# Among crystals of space group R-3m, a crystal with the wanted basal-plane lattice thermal conductivity at 300 K

The task is to find, among 9 crystals of space group R-3m, a crystal with a basal-plane lattice thermal conductivity at 300 K of 8.19 W/(m K) within 0.60 W/(m K). We calculate one candidate after another with PET-OMat-S, using UPET. From earlier calculations, I already know the Debye temperature of every candidate:

| candidate | elastic Debye temperature (K) |
|---|---|
| AlCuO2 | 592 |
| RbBiSe2 | 185 |
| Al2CO | 907 |
| Y2ScInN4 | 554 |
| Ca2PBr | 293 |
| ScAlN2 | 891 |
| Ba2PI | 165 |
| LiScS2 | 452 |
| Mg3Zn2O5 | 638 |

Earlier results for crystals of space group R-3m show that those with a higher Debye temperature mostly have a higher basal-plane lattice thermal conductivity at 300 K. I use this to guide the choice.

The first candidate is Ba2PI, and its basal-plane lattice thermal conductivity at 300 K is 1.49 W/(m K). This is below the target, so we pick a crystal with a higher Debye temperature next: Ca2PBr, with a Debye temperature of 293 K. It gives 2.54 W/(m K). Since the last value is too low, the next candidate is LiScS2, with a higher Debye temperature of 452 K. We obtain 5.23 W/(m K). From a linear estimate based on the last two results, we expect the target near a Debye temperature of 627 K. The nearest remaining candidate is Mg3Zn2O5, at 638 K, which yields 8.07 W/(m K). This matches 8.19 W/(m K) within the tolerance, so the search ends here after four runs.